Among 10 films that contain magnesium, one is sought whose work function lies within 0.050 eV of 4.254 eV. Candidates are calculated one after the other, using PBE in VASP.

The mean nearest-neighbour distances of the candidates come from earlier calculations. They are as follows.

| candidate | crystal structure | film | mean nearest-neighbour distance (Å) |
|---|---|---|---|
| MgNi2Sn(110) | Heusler | 8.7 Å | 2.603 |
| MgPd(110) | CsCl type | 6.8 Å | 2.709 |
| MgCd3(0001) | P6_3/mmc | 10.1 Å | 3.146 |
| Li5Mg6Al9(100) | – | 10 Å, Mg at the surface | 2.799 |
| MgCuSn(110) | half-Heusler | 8.8 Å | 2.666 |
| MgSiP2(10-10) | R-3m | 4.1 Å | 2.396 |
| MgZn2CdO4(010) | Amm2 | 4.0 Å | 1.966 |
| SrCaMg2(11-20) | – | 7 Å, Sr at the surface | 3.326 |
| MgAlPd2(110) | – | 9 Å, Al at the surface | 2.652 |
| MgAg2(110) | C2/m | 11.9 Å | 2.844 |

For films that contain magnesium, the work function mostly falls as the mean nearest-neighbour distance rises. Earlier results show this. The choice of the next candidate follows it. The search starts with MgCd3(0001). The result is 3.962 eV. This is too low. A crystal with a smaller mean nearest-neighbour distance is next: MgAg2(110), with 2.844 Å. It gives 3.775 eV. The run for MgAg2(110) went the wrong way. The mean nearest-neighbour distance evidently does not settle the outcome by itself. The next candidate, MgAlPd2(110), has a smaller mean nearest-neighbour distance of 2.652 Å, since the last result was too low. It gives 4.766 eV. A linear estimate from the last two results gives a mean nearest-neighbour distance of about 2.751 Å. The closest remaining candidate is MgPd(110), at 2.709 Å. The result is 4.088 eV. The result is below the target. The next candidate should have a smaller mean nearest-neighbour distance. MgCuSn(110), at 2.666 Å, gives 4.259 eV. The crystal meets the target. No further candidates are needed.